The ionisation energy of 10 films that contain germanium is calculated one candidate at a time, with PBE in GPAW, until one comes within 0.080 eV of 4.511 eV.

The candidates and their band gaps, taken from earlier calculations, are as follows.

| candidate | crystal structure | film | band gap (eV) |
|---|---|---|---|
| SiGe5(010) | Imm2 | 18.1 Å, H-capped | 0.484 |
| SiGe(001) | Pnma | 3.4 Å, H-capped | 1.432 |
| Na2ZnGeO4(010) | C2/m | 7.6 Å | 1.322 |
| Mg2Ge(111) | antifluorite | 3.7 Å | 0.615 |
| ZrGeO4(010) | Cmmm | 6.8 Å | 1.811 |
| Ge4SnTe4S(010) | Cm | 6.3 Å | 0.666 |
| Si2Ge(001) | C2/m | 22.5 Å, H-capped | 0.543 |
| GeSnO4(100) | I-4m2 | 5.9 Å | 1.161 |
| Ge2Sn2C(010) | Cm | 3.9 Å | 0.574 |
| Si2GeSn(11-20) | P3m1 | 10.3 Å, H-capped | 1.072 |

Previous results for films that contain germanium show band gap and ionisation energy rising together in most cases, those with a larger band gap having a higher ionisation energy. This was used to direct the search.

Mg2Ge(111) is calculated first and gives 3.527 eV. To raise the result, a candidate with a larger band gap is selected: Si2GeSn(11-20) (1.072 eV), giving 4.588 eV. Its value lies within the tolerance, and it is thus the crystal sought.